The problem is to find the biaxial strain in the (0001) plane at which the volume per atom of KNbO3 (R3m) reaches 12.80 Å³, within 0.04 Å³. Calculations with r2SCAN in the unnamed plane-wave code are used to answer it. Only the settings -2, -1, 0, +1 and +2 % may be used for runs. Intermediate values are not accessible.

The first run, at 0 %, gives 13.01 Å³.

We know from physics that stretching a crystal usually gives it more volume. With the present value too high, the appropriate next setting is -2 %, and the calculation there gives 12.65 Å³.

From a linear estimate based on the last two runs, the target should be reached at about -1.2 %. The run at -1 %, the nearest possible setting, gives 12.83 Å³.

This value is close enough to 12.80 Å³, and the search is complete after three runs.

The following table gathers the runs just described, arranged in the order in which they were performed.

| strain (%) | volume per atom (Å³) |
|---|---|
| 0 | 13.01 |
| -2 | 12.65 |
| -1 | 12.83 |